### Films with (100) faces that contain chlorine: screening by electron affinity

Target: an electron affinity of 4.652 eV (within 0.100 eV) among 17 films with (100) faces that contain chlorine. Candidates are calculated one at a time with PBEsol using VASP 6.6.1.

The following values of band gap come from earlier calculations on the candidates.

| candidate | crystal structure | film | band gap (eV) |
|---|---|---|---|
| Na5Br2Cl3(100) | C2/m | 9.1 Å | 4.380 |
| K3Na2Cl5(100) | Immm | 8.3 Å | 4.297 |
| K2Na3Cl5(100) | I4/mmm | 8.4 Å | 4.344 |
| Cs2SnBrCl5(100) | I4mm | 3.7 Å | 2.823 |
| Si3SnCl(100) | – | 13 Å, H-capped, Cl at the surface | 0.672 |
| Mg3H2Cl2F2(100) | – | 7 Å, F at the surface | 4.614 |
| Sr2CN2Cl2(100) | C2/m | 4.8 Å | 3.589 |
| MnZnCl2F2(100) | Cmmm | 13.6 Å | 0.895 |
| BaHCl(100) | – | 9 Å, Ba at the surface | 3.501 |
| BaPbH2Cl2(100) | – | 9 Å, Pb at the surface | 2.099 |
| BaCaH2Cl2(100) | – | 9 Å, Ca at the surface | 3.760 |
| Mg3H2Cl4(100) | I4/mmm | 7.3 Å | 4.393 |
| Al2Ga2AsP2Cl3(100) | – | 10 Å, As at the surface | 1.307 |
| Sb2PClO(100) | P4/nmm | 7.8 Å | 0.499 |
| Al2Ga2P3Cl3(100) | C2 | 10.2 Å | 1.303 |
| Al2Ga2P2NCl3(100) | – | 10 Å, N at the surface | 2.115 |
| Ag5Br2Cl3(100) | Immm | 7.8 Å | 0.973 |

The candidates are films with (100) faces that contain chlorine. Earlier results for films with (100) faces that contain chlorine indicate that a larger band gap mostly comes with a smaller electron affinity, and this guides which candidate is tried. The first candidate is Al2Ga2P3Cl3(100), with an electron affinity of 4.211 eV. Below target, so a smaller band gap is needed. MnZnCl2F2(100), at 0.895 eV, gives 5.393 eV. Above target, so a larger band gap is needed. Ag5Br2Cl3(100), at 0.973 eV, gives 4.667 eV. With this result the crystal meets the target of 4.652 eV, after three runs in all.